For InCuSe2 (P-4m2), I searched for the biaxial strain in the (001) plane that gives an in-plane stress of 1.17 GPa within 0.10 GPa, using calculations with r2SCAN in VASP 6.6.1. The settings available to me were -2, -1, +1 and +2 %, and no others.

The first calculation was at −1 %, and the result was −0.65 GPa. The value so far was too low. Since more stretching needs more tensile stress, I moved to +2 %, which gave 1.23 GPa. Because this result is within the tolerance of the target, I did not need any further runs.